The question is which thickness of a film with (010) faces brings the mean nearest-neighbour distance of Ni2Pd (Immm) to 2.449 Å, within 0.003 Å. Runs with PET-OMat-S in UPET are used to find it. Each calculation must use one of the settings 3.5, 5.3, 7 and 8.8 Å. Settings outside this list are not available.

The first run, at 7 Å, gives 2.504 Å. The result lies above the target. To find the direction, a second run follows at 3.5 Å, giving 2.449 Å. With this result, the target of 2.449 Å is met within the tolerance. The search is complete.